At what biaxial strain in the (001) plane does the mean nearest-neighbour distance of BaSrHf2O6 (P4/mmm) reach 2.2319 Å, within 0.0020 Å? To be settled by PET-OMAD-S calculations in UPET. Only -2, -1, 0, +1 and +2 % can be run, and nothing else is available.

At 0 % the result is 2.2240 Å. +2 % next, because the value is too low and stretching a crystal usually moves its atoms apart. Result: 2.2410 Å. From a linear estimate the target lies at about +0.9 %. The run at +1 %, as near as is available, gives 2.2327 Å. Inside the tolerance, so search finished. Total: three runs.